The aim here is to find the pressure at which the mean nearest-neighbour distance of ZnS (R3m) equals 2.2538 Å to within 0.0040 Å. The calculations use PBEsol as implemented in Quantum ESPRESSO 7.5. Calculations are available only at 0, 3, 6 and 9 GPa.

The initial run is made at 0 GPa and gives 2.3177 Å. It is known that pressure usually brings the atoms closer together. Given a result that is too high, the search continued with 3 GPa, which gave 2.2912 Å. A linear estimate from the last two runs places the target near 7.2 GPa. The closest setting that can be used is 6 GPa, and it yields 2.2669 Å. A straight line through the previous two results crosses the target at about 7.6 GPa. Taking the nearest available setting, 9 GPa, yields 2.2465 Å. No available setting meets the tolerance. The results for 6 GPa and 9 GPa, which are neighbours, bracket the target of 2.2538 Å without reaching it. Of the two, 9 GPa comes closest at 2.2465 Å. Linear interpolation places the target at about 7.9 GPa.